### Selection of a crystal with a given band gap from crystals of three elements

Using the unnamed code and B3LYP, the band gap is calculated for candidates from a set of 16 crystals of three elements, one at a time, until a value within 0.2 eV of 0.9 eV is found. Prior to these calculations, all structures were relaxed with PBE. Candidates and their known mean atomic mass:

```
candidate  structure  mean atomic mass (u)
Si6GeC7          R3m                  23.2
InCuSe2        I-42d                  84.1
NiCO3           R-3c                  23.7
MnCO3           R-3c                  23.0
K2SiF6         Fm-3m                  24.5
ScBO3           R-3c                  20.8
Y2Si2O7         C2/m                  31.5
ScBS3           R-3c                  30.4
Sc2Si2O7        C2/m                  23.5
Zr3HfO8         Immm                  48.3
Sc2InN3       I4/mmm                  41.1
ScInO3           R3c                  41.6
Na2WO4          Cmcm                  42.0
SnSO           P2_13                  55.6
Na2SO4          Cmcm                  20.3
RbNiCl3     P6_3/mmc                  50.1
```

For crystals of three elements, earlier results indicate that mean atomic mass and band gap mostly move in opposite directions: a higher mean atomic mass goes with a smaller band gap. This relation is used to select candidates.

1. Run 1, Na2SO4: 7.0 eV.
2. Above target. Selecting a higher mean atomic mass: SnSO, mean atomic mass 55.6 u, result 0.9 eV.

The value lies within the tolerance around the target of 0.9 eV, so this crystal is the one sought.